### Search over biaxial strain in the (001) plane for a set band gap in AlGa2As3 (Imm2)

For AlGa2As3 (Imm2), the question is which biaxial strain in the (001) plane gives a band gap of 1.77 eV, to within 0.02 eV. It is answered with HSE06@PBE calculations in GPAW 26.7.0. The crystal structures had been relaxed beforehand with PBEsol. No settings other than -2, -1, 0, +1 and +2 % are available for calculation.

The first run, at 0 %, gives 1.72 eV. Too low, but a single run cannot show which way to go. A second run at -2 % gives 1.83 eV. The straight line through the two most recent runs meets the target at about -0.9 %. At -1 %, the nearest setting, the result is 1.78 eV. This is within the tolerance, so the search ends.